Using PBE in VASP 6.6.1, we determine the biaxial strain in the (001) plane at which NiPt3Si4 (Pmc2_1) attains a mean nearest-neighbour distance of 2.396 Å, to within 0.001 Å. We compute this quantity only at -1.5, -0.75, 0, +0.75 and +1.5 %.

Starting at 0 %, we obtain a value of 2.391 Å. Because stretching a crystal usually moves its atoms apart and the present value is too low, we choose +1.5 % as the next setting. It gives 2.401 Å. Drawing a straight line through the two latest results places the target at about +0.75 %. At the nearest setting, +0.75 %, we find 2.397 Å. With this value inside the tolerance around the target of 2.396 Å, the search concludes.